Using the biaxial strain in the (0001) plane to reach a given mean nearest-neighbour distance for GeSb4Te7 (P-3m1)

The task is to find the biaxial strain in the (0001) plane at which GeSb4Te7 (P-3m1) has a mean nearest-neighbour distance of 3.0563 Å, within 0.0020 Å. The calculations are carried out with rev-vdW-DF2 in Quantum ESPRESSO. The runs are restricted to -2, -1, 0, +1 and +2 %, and no other settings can be used.

At 0 %, the first calculation gives 3.0334 Å.

At this stage the value is too low. We know that stretching a crystal usually moves its atoms apart, so we move to +2 % and obtain 3.0557 Å.

This is within the tolerance, so the search stops here.